Using PBEsol in VASP, we searched for the strain along [0001] under uniaxial stress at which the mean nearest-neighbour distance of Sn5Te3Se2 (R-3m) equalled 3.053 Å within 0.001 Å. The available settings were -2.4, -1.2, 0, +1.2 and +2.4 %, and no calculations were made between or beyond them.

The search started with a run at 0 %, which gave 3.060 Å. Given a value that was too high, and given that stretching a crystal usually moves its atoms apart, the search moved to -1.2 %. The calculation returned 3.056 Å.

A straight line through the last two runs reached the target at about -2.1 %. The nearest available setting was -2.4 %, which gave 3.053 Å. This fell within the tolerance, so the search was complete after three runs.